### Identification of a crystal with a target Fermi velocity among crystals that contain sulfur

Which of the 10 crystals that contain sulfur has a Fermi velocity of 3.9 ×10⁵ m/s? A result within 0.2 ×10⁵ m/s is accepted, and the Fermi velocity is obtained for each candidate separately from LDA calculations in CP2K 2026.2. The mean nearest-neighbour distance of each candidate is known from earlier calculations and is listed in the table below.

```
candidate         mean nearest-neighbour distance (Å)
NiS (P4/nmm)                                    2.172
Ni2TeS (R3m)                                    2.289
MoS2 (R-3m)                                     2.402
ScS (rock salt)                                 2.547
HgPbSeS (P4/mmm)                                2.838
ZrS (rock salt)                                 2.560
CuSbS2 (P3m1)                                   2.329
CoS (P4/nmm)                                    2.141
Hg2SeS (R-3m)                                   2.745
ZnCdSeS (Amm2)                                  2.526
```

Earlier results for crystals that contain sulfur show a tendency for a larger mean nearest-neighbour distance to go with a higher Fermi velocity, and this tendency guides the search.

The first candidate chosen is Hg2SeS. Its Fermi velocity is calculated as 6.1 ×10⁵ m/s. A value above the target calls for a crystal with a smaller mean nearest-neighbour distance. The choice falls on ZnCdSeS (2.526 Å), which yields 4.6 ×10⁵ m/s. The linear estimate from the last two results is a mean nearest-neighbour distance of about 2.424 Å. Since MoS2, at 2.402 Å, is the closest candidate remaining, it is calculated next, giving 4.2 ×10⁵ m/s. As the result is too high, CuSbS2 is taken next, its mean nearest-neighbour distance of 2.329 Å being smaller. The calculation gives 4.0 ×10⁵ m/s. Since the target of 3.9 ×10⁵ m/s is met within the tolerance, this crystal is taken as the answer.